Calculations with optB88-vdW in SIESTA 5.4.2 serve to find the biaxial strain in the (10-10) plane that brings the band gap of InGaZnO4 (R3m) to 1.35 eV, to within 0.01 eV. Before these calculations, the geometries were relaxed with r2SCAN. Calculations are available only at -1, -0.5, 0, +0.5 and +1 %, so the answer must be chosen from these settings.

In the first run, at +1 %, the value obtained is 1.22 eV. The opening run, at the outermost setting, returned a value that is too low. The remaining candidates all lie on one side of it, so 0 % follows, with a result of 1.32 eV. A linear estimate places the target at about -0.30 %. At -0.5 %, the nearest available setting, the result is 1.33 eV. A linear estimate from the last two results puts the target at about -1.50 %, so the run is made at -1 %, the closest setting available, and gives 1.35 eV. This agrees with the target of 1.35 eV within the tolerance, so the search ends after four runs.